# Which of the crystals of space group Pm that contain nitrogen has the wanted formation energy

Goal: which of 12 crystals of space group Pm that contain nitrogen has a formation energy of −1.1018 eV/atom, within 0.0400 eV/atom? Formation energy calculated one candidate at a time, with MACE-MPA-0 in MACE 0.3.16.

Below is the volume per atom for every candidate, taken from earlier calculations.

| candidate | volume per atom (Å³) |
|---|---|
| AlGa2BP3N | 15.9 |
| Zr2Si2GeSnN8 | 14.0 |
| Sc2Al3B3N8 | 9.5 |
| NbV2CN2 | 10.5 |
| Ta2Nb4C3N3 | 11.3 |
| Sc4AlInN6 | 11.2 |
| Sc2AlGa3N6 | 10.2 |
| Si5GeN8 | 10.9 |
| Si2PbN4 | 12.3 |
| In3AsPN | 23.3 |
| AlIn2BN4 | 11.5 |
| Ga3In3As4N2 | 21.4 |

Among crystals of space group Pm that contain nitrogen, earlier results link a larger volume per atom to a higher formation energy in most cases. The choice follows this.

Zr2Si2GeSnN8 first. Result: −0.7012 eV/atom. Too high. Next comes Sc2Al3B3N8, whose volume per atom is smaller at 9.5 Å³. Its result is −1.0978 eV/atom. This is the one. We stop here.